At which thickness of a film with (110) faces does the band gap of ZnS (zinc blende) reach 2.384 eV, within 0.020 eV? We answer this with PBE calculations in PySCF 2.15.1. We relax the crystal structures with PBEsol before these calculations. Only 3.8, 7.6, 11.4 and 15.2 Å are available as settings for the runs.

We begin with 7.6 Å, which gives 2.541 eV.
This is too high, and one run does not show which way to go, so we try 15.2 Å next. It gives 2.370 eV.
This meets the target of 2.384 eV within the tolerance, which ends the search after two runs.